### Finding the pressure at which Si2Bi2O (I4/mmm) reaches a given mean nearest-neighbour distance

The question is at which pressure the mean nearest-neighbour distance of Si2Bi2O (I4/mmm) reaches 2.1171 Å, within 0.0020 Å. I answered it with PBE calculations in CP2K 2026.2. Settings other than 0, 1, 2 and 3 GPa cannot be run.

At 3 GPa, the first run gives 2.1042 Å. The value so far is too low. Since pressure usually brings the atoms closer together, the next run was 2 GPa, which gave 2.1158 Å. This lies within the tolerance of the target, which ends the search.